The task is to find, among 9 crystals that contain gold, one with a density of 8.6 g/cm³ within 0.2 g/cm³. Each candidate is calculated in turn with PET-OMat-S in UPET 0.3.1.

The mean atomic mass of each candidate is already known:

| candidate | mean atomic mass (u) |
|---|---|
| K3Au3Sb2 (R-3m) | 119.0 |
| AuTeI (P2_1/c) | 150.5 |
| BaTiAl4Au4 (P4mm) | 108.1 |
| NiAuSn2 (R3) | 123.3 |
| AgAu (Fd-3m) | 152.4 |
| Hf2Ti2ZnAu (Cm) | 119.2 |
| K2AuPCl6 (Fm-3m) | 51.9 |
| AgAuSn6Bi2 (P2) | 143.5 |
| Ga8AuSb (C222) | 87.7 |

Since earlier results for crystals that contain gold mostly pair a higher mean atomic mass with a higher density, this trend directs the search.

1. Candidate one, K3Au3Sb2, has a density of 6.2 g/cm³.
2. The result lies below the target, so AgAuSn6Bi2, whose mean atomic mass is higher at 143.5 u, is tried. It gives 8.7 g/cm³.

Here the crystal meets the target of 8.6 g/cm³, and no further candidates need checking.